# The density of Zr3HfN4 (Cmmm) as a function of the share of N replaced by C

We look for the share of N replaced by C that brings the density of Zr3HfN4 (Cmmm) to 8.37 g/cm³, with a tolerance of 0.04 g/cm³. The calculations use PET-MAD-S 1.6 as implemented in UPET. Runs are only possible at the following settings: 0, 25, 50, 75 and 100 %.

At 0 %, the starting point, the result is 8.77 g/cm³. Next came 50 %, which gave 8.39 g/cm³. It was chosen because the first run, made at the outermost setting, had produced a value that was too high, leaving only the settings on one side. With the result inside the tolerance around the target of 8.37 g/cm³, the search is complete.